# Finding the share of As replaced by Sb at which ZnSiAs2 (I-42d) reaches a set volume per atom

Sought is the share of As replaced by Sb that brings the volume per atom of ZnSiAs2 (I-42d) to 23.84 Å³, to within 0.30 Å³, as calculated with PBEsol in CP2K. The setting must be one of 0, 25, 50, 75 and 100 %, as no other runs are possible.

The first run, at 100 %, gives 27.94 Å³. Result of the first run: too high, at an extreme setting. That leaves the settings on one side only. Next: 75 %, which gives 26.30 Å³. The value moved toward the target without reaching it. Going further, to 50 %, gives 24.79 Å³. A straight line through the last two runs reaches the target at about 34 %. The nearest available setting is 25 %, which gives 23.25 Å³. The target of 23.84 Å³ lies between the results for 25 % and 50 %, which are neighbouring settings, but neither result is within the tolerance. The closest is 25 %, with 23.25 Å³. A straight line between the two results reaches the target at about 35 %.